Calculations with r2SCAN in GPAW 26.7.0 are used to find the biaxial strain in its plane that brings the mean nearest-neighbour distance of WS2 (single layer) to 2.420 Å, within 0.001 Å. Calculations are available only at the following settings: -0.75, 0, +0.75 and +1.5 %.

A first run is made at −0.75 %. It gives 2.404 Å. The result is too low, and because stretching a crystal usually moves its atoms apart, the next setting is 0 %. It yields 2.409 Å.

By a linear estimate, the target lies at about +1.65 %. The next run uses the nearest available setting, +1.5 %, and gives 2.420 Å. The result meets the target of 2.420 Å within the tolerance, so no further run is needed. The search took three runs.